### Finding the biaxial strain in the (001) plane at which Ti6CN5 (P2/m) reaches a target volume per atom

The question here is at which biaxial strain in the (001) plane the volume per atom of Ti6CN5 (P2/m) reaches 9.85 Å³, within 0.01 Å³, and we answer it with CHGNet 0.3.0 calculations in the chgnet package. Keep in mind, though, that runs are possible at 0, +0.8, +1.6 and +2.4 % and nowhere in between.

The first run is at 0 %, and it comes out at 9.68 Å³. What we have so far is too low. Physics helps here: stretching a crystal usually gives it more volume. Following that, the next setting is +0.8 %, and it gives 9.74 Å³. From the last two runs, a straight line suggests about +2.27 %. So +2.4 % is next, being the nearest we have, and it comes out at 9.85 Å³. That is within the tolerance of the target, so the search stops here.